This memo sets out a search for the biaxial strain in the (0001) plane giving Zn2SiSnO6 (R3) a band gap of 4.20 eV within 0.02 eV, using GLLB-SC calculations in GPAW 26.7.0. All structures were first relaxed at the PBEsol level. Calculations can only be run at the following settings: 0, +0.8, +1.6 and +2.4 %.

Starting at 0 %, the value obtained is 4.50 eV. Because the first setting was at the edge of the range and its value was too high, the remaining settings all lie in one direction. +1.6 % follows and returns 4.20 eV. That lies within tolerance, and no further runs are needed.